Searching among zinc-doped crystals for a chosen change in volume per atom

This section searches 12 zinc-doped crystals for one with a change in volume per atom of -0.78 %, to within 0.10 %. Candidates are calculated one at a time with SevenNet-0+D3(BJ) in SevenNet.

Earlier calculations give the distance to the site's neighbours for each candidate, as shown in the following table.

| candidate | crystal structure | defect | mean distance to neighbours (Å) |
|---|---|---|---|
| Ga3InN4 | P6_3mc | Zn-doped, cell of 32 atoms | 2.031 |
| CsAlO2 | Fd-3m | Zn-doped, cell of 32 atoms | 1.951 |
| Al3Ga2InN6 | P3m1 | Zn-doped, cell of 36 atoms | 2.064 |
| AlGaSeS | P3m1 | Zn-doped, cell of 32 atoms | 2.357 |
| Ga2InP3 | P3m1 | Zn-doped, cell of 24 atoms | 2.373 |
| Ga3InSe4 | P3m1 | Zn-doped, cell of 32 atoms | 2.468 |
| MgIn4HgS8 | F-43m | Zn-doped, cell of 56 atoms | 2.353 |
| Al5HO8 | P6_3mc | Zn-doped, cell of 28 atoms | 2.031 |
| AlGa5P6 | P3m1 | Zn-doped, cell of 36 atoms | 2.359 |
| Ga4Se3S | P3m1 | Zn-doped, +2% biaxial strain in the (0001) plane, cell of 32 atoms | 2.462 |
| ScAl2InO6 | P-3m1 | Zn-doped, cell of 30 atoms | 2.056 |
| GaInSe2 | P-6m2 | Zn-doped, cell of 32 atoms | 2.507 |

Earlier results suggest a useful rule for zinc-doped crystals: where the distance to the site's neighbours is larger, the change in volume per atom is mostly smaller. The search followed this rule in choosing candidates.

1. The search begins with Zn-doped Al5HO8, for which the calculation gives 2.38 %.
2. The value exceeds the target, and the search therefore moves to a larger distance to the site's neighbours. For Zn-doped GaInSe2, with a distance to the site's neighbours of 2.507 Å, the result is -0.80 %.

This crystal therefore meets the target of -0.78 %, and no further candidates need to be examined.